**Finding the right pressure for a chosen lattice parameter c in BiSbTe3 (R3m)**

The task is to find the pressure at which BiSbTe3 (R3m) has a lattice parameter c of 29.24 Å, within 0.04 Å, using PBE+D3(BJ) calculations in Quantum ESPRESSO 7.5. Not every setting is open to calculation. Runs can be carried out at 0, 1.5, 3 and 4.5 GPa only.

Starting at 0 GPa, the calculation gives 29.91 Å. The result so far is too high, and physics points the way: pressure usually shortens the lattice parameters. Moving accordingly to 1.5 GPa gives 29.52 Å. Drawing a straight line through the last two results points to roughly 2.6 GPa. The closest setting on offer, 3 GPa, yields 29.26 Å. This run at 3 GPa gives 29.26 Å, close enough to 29.24 Å. The search took three runs.